The question is which pressure brings the density of La2NiSnO6 (P4/mmm) to 7.39 g/cm³, within 0.02 g/cm³. Each run uses MACE-MPA-0 in MACE 0.3.16. Only the settings 0, 3, 6, 9 and 12 GPa are available for runs.

The search starts at 12 GPa and gets 7.48 g/cm³. The current value is too high. As pressure raises the density, the search steps to 6 GPa and obtains 7.28 g/cm³. A linear estimate from the last two runs puts the target near 9.3 GPa. The closest setting, 9 GPa, yields 7.38 g/cm³. This is within tolerance of the target, 7.39 g/cm³, and the search ends after three runs.

Every run described, listed in order:

\begin{tabular}{lr}
\hline
pressure (GPa) & density (g/cm³) \\
\hline
12 & 7.48 \\
6 & 7.28 \\
9 & 7.38 \\
\hline
\end{tabular}